## Screening crystals of space group R3 for a target minimum optical phonon frequency

Calculations with PBE in VASP 6.6.1 are run on one candidate at a time to find which of 9 crystals of space group R3 has a minimum optical phonon frequency of 155.08 cm⁻¹, within 1.00 cm⁻¹.

The table sets out the volume per atom of every candidate, as known from earlier calculations.

| candidate | volume per atom (Å³) |
|---|---|
| Li2HfMoO6 | 10.887 |
| Co3IrSi4 | 11.633 |
| Ru4Si3Ge | 13.621 |
| NaLiTa2Se6 | 23.735 |
| LiNbMoO6 | 12.250 |
| Co3IrSi3Ge | 11.987 |
| Li2NbVO6 | 10.344 |
| Li2ZrTeO6 | 11.044 |
| Al5InN6 | 11.420 |

In crystals of space group R3, as earlier results show, a lower minimum optical phonon frequency mostly accompanies a larger volume per atom. The search uses this as a guide.

1. The search starts with Ru4Si3Ge, which gives 144.89 cm⁻¹.
2. Below target. Next is LiNbMoO6, whose volume per atom is smaller, at 12.250 Å³. It returns 120.93 cm⁻¹.
3. The result for LiNbMoO6 moved away from the target, against the rule of thumb, so the volume per atom is not all that counts. The search continues. As the value is below the target, Li2NbVO6 is chosen next for its smaller volume per atom of 10.344 Å³. It yields 155.48 cm⁻¹.

That matches the target of 155.08 cm⁻¹ within the tolerance, so this is the crystal looked for, found after three runs.